**The effective electron mass of crystals that contain mercury and the choice of one crystal to match a target**

Out of 10 crystals that contain mercury, the aim was to find one with an effective electron mass of 0.092 mₑ, allowing 0.007 mₑ. Candidates were calculated one after another with PBE+D3 in CP2K. The calculations started from structures that had been relaxed with PBEsol. Before the search, we gathered the band gap of each candidate from earlier calculations:

| candidate | structure | band gap (eV) |
|---|---|---|
| Cd4HgS5 | P6_3mc | 0.7 |
| Al3InHg2Se8 | C2 | 1.3 |
| Zn2Cd3HgTe6 | P1 | 0.6 |
| Ba2Ga2HgO6 | R-3m | 0.7 |
| Ga2HgPb2O6 | R-3m | 1.4 |
| Mg2ZnHg2Te5 | Cm | 0.7 |
| AlIn3Hg2Se8 | C2 | 0.8 |
| ZnCdHgTe3 | P1 | 0.4 |
| Ca2Ga2HgO6 | R-3m | 0.7 |
| Sr2Ga2HgO6 | R-3m | 0.7 |

Among crystals that contain mercury, earlier results showed that the effective electron mass was mostly larger where the band gap was larger. The search followed this trend. Starting with Zn2Cd3HgTe6, we found an effective electron mass of 0.051 mₑ. The last value fell short of the target, so Cd4HgS5, with its larger band gap of 0.7 eV, was calculated next, giving 0.093 mₑ. The value was close enough to 0.092 mₑ, and the search stopped with this crystal.